# Finding a crystal with a chosen shear modulus among crystals that contain carbon

Which of 11 crystals that contain carbon has a shear modulus of 241.78 GPa, to within 4.00 GPa? We calculate the shear modulus for one candidate at a time, using PET-OMat-S in UPET 0.3.1. The volume per atom of every candidate is already known from earlier calculations, and the values are collected in the following table.

| candidate | volume per atom (Å³) |
|---|---|
| WMoC (I4_1md) | 12.641 |
| Ta4AlGeC2 (P-6m2) | 14.425 |
| Y3V3Tl2C2 (P-4m2) | 18.923 |
| ScIn3C3 (P-6m2) | 18.304 |
| Si7C (P-43m) | 17.523 |
| Si5GeC4 (Imm2) | 12.081 |
| Ti2BC (P2_1/m) | 10.618 |
| WMo2C3 (Cm) | 10.462 |
| Hf3CN2 (Immm) | 11.970 |
| Ge5C3 (P-43m) | 14.714 |
| Zr5Si2C3 (R-3m) | 15.654 |

Earlier results for crystals that contain carbon show that volume per atom and shear modulus mostly move in opposite directions, so that a larger volume per atom tends to go with a smaller value of shear modulus. We use this to guide the choice among the candidates.

We start with Ta4AlGeC2, for which the calculation gives 107.94 GPa. That falls short, so we pick a candidate with a smaller volume per atom, namely WMo2C3 (10.462 Å³), which yields 239.12 GPa. The result meets the condition, so this is the crystal sought, found after two runs.